### Search over strain along [110] under uniaxial stress for a target density in RuSi (P2_13)

Calculations with r2SCAN in the unnamed plane-wave code serve to locate the strain along [110] under uniaxial stress at which RuSi (P2_13) reaches a density of 8.161 g/cm³, within 0.006 g/cm³. Runs are possible at 0, +0.8, +1.6 and +2.4 % only, so the answer has to be one of these settings.

The search begins at +0.8 %, with a result of 8.208 g/cm³. So far the result is too high, and because stretching a crystal usually lowers its density, the search moves to +1.6 %. There the calculation gives 8.176 g/cm³. The last step went the right way but not far enough, so the next run is at +2.4 %, further on. It gives 8.144 g/cm³. None of the settings meets the tolerance. The results for +1.6 % and +2.4 %, which are neighbours, lie on either side of 8.161 g/cm³. Closest is +1.6 % with 8.176 g/cm³, and linear interpolation between the two places the target near +1.98 %.